**Dependence of the lattice parameter c of LuNbO4 (P-4m2) on pressure**

For LuNbO4 (P-4m2), the aim is a lattice parameter c of 5.26 Å within 0.01 Å, reached by varying the pressure. The runs use PBE in Quantum ESPRESSO. Runs can be carried out at 0, 5, 10, 15 and 20 GPa, and at no other setting.

Starting at 0 GPa, the calculation returns 5.33 Å.

The value obtained so far is too high. Since pressure usually shortens the lattice parameters, the next run uses 5 GPa, which gives 5.25 Å.

This is within the tolerance, and the search ends after two runs.

The runs, interpolated, indicate that 5.26 Å is met exactly at about 4.38 GPa.